**Finding the biaxial strain in the (001) plane that gives Si2SnO6 (C2) a chosen effective hole mass**

We want to know at which biaxial strain in the (001) plane the effective hole mass of Si2SnO6 (C2) reaches 2.923 mₑ, within 0.007 mₑ. We answer this with PBE calculations in CP2K 2026.2. The structures were not relaxed with the method used for these calculations. They come from an earlier relaxation with PBEsol. Runs are available at -1.6, -0.8, 0, +0.8 and +1.6 % and at no other settings.

The search opens with a run at 0 %, which gives 2.865 mₑ.

That is below the target. To learn which way to go we need a second point, and at -0.8 % the result is 2.919 mₑ. That meets the target: at -0.8 % the result is 2.919 mₑ, found after two runs.